This search concerned the strain along [110] under uniaxial stress needed for WO3 (P4/nmm) to reach a mean nearest-neighbour distance of 1.8205 Å, within 0.0009 Å. The mean nearest-neighbour distance was calculated with PET-MAD-S 1.6, using UPET. Runs could be performed only at 0, +1, +2 and +3 %.

The search began at 0 %, which gave 1.8152 Å. The value so far was too low. Since stretching a crystal usually moves its atoms apart, the next run used +1 %, which gave 1.8210 Å. Since this fell within the tolerance, the search stopped after two runs.